A crystal is sought among 9 crystals of space group P3m1 that contain oxygen whose mean nearest-neighbour distance lies within 0.030 Å of 2.070 Å. The candidates are calculated in turn with SevenNet-l3i5+D3(BJ), run in SevenNet 0.13.0. The mean atomic mass of each candidate is already known and listed below.

```
candidate       mean atomic mass (u)
BaSr4Ta2Nb2O15                 53.15
ScInO3                         41.55
TiSi3O8                        21.68
ScBiO3                         60.39
LaYO3                          55.16
LaAgSeO                        85.44
LaAgSO                         73.71
LaAgTeO                        97.59
Ti3SiO8                        24.97
```

The choice is guided by a trend seen in earlier results for crystals of space group P3m1 that contain oxygen: where the mean atomic mass is higher, the mean nearest-neighbour distance is mostly larger.

First, TiSi3O8 is calculated, with a mean nearest-neighbour distance of 1.632 Å.

This is too low, so a crystal with a higher mean atomic mass is taken next: ScBiO3, with 60.39 u. It gives 2.223 Å.

The last two points, taken on a straight line, give about 50.37 u as the mean atomic mass for the target. The nearest remaining crystal is BaSr4Ta2Nb2O15, at 53.15 u, and it yields 2.079 Å.

This crystal is the one sought, and the search ends.